Matching a wanted band gap across crystals that contain selenium

Target: a band gap of 2.8 eV within 0.1 eV, among 11 crystals that contain selenium. Each candidate is calculated in turn with HSE06 in VASP 6.6.1. Structures were relaxed beforehand with r2SCAN. Mean atomic mass, already known, for each candidate:

```
candidate    structure  mean atomic mass (u)
Mg4Te3Se         P-4m2                  69.9
Ge6Te2Se3S        C2/m                  80.0
Mn2CdSe2S         Imm2                  68.7
MgSe         NiAs type                  51.6
MgZn3Se2S2          C2                  55.3
Cs8TeSeS2         C2/m                 111.2
Mg3CdSeS3         Amm2                  45.1
Mg2ZnCdSeS3         Cm                  50.2
Cd4PbSe2S3        I4mm                  91.1
Zn2SeS           P-4m2                  60.4
IrSbSe           P2_13                 131.0
```

Previous results for crystals that contain selenium mostly pair a higher mean atomic mass with a smaller band gap, and candidates are chosen accordingly.

For MgZn3Se2S2, the first candidate, band gap is 3.1 eV.

The result is too high, which points to a higher mean atomic mass. The next candidate is therefore Zn2SeS, with a mean atomic mass of 60.4 u, and it gives 2.8 eV.

This crystal is the one looked for, and the search ends here.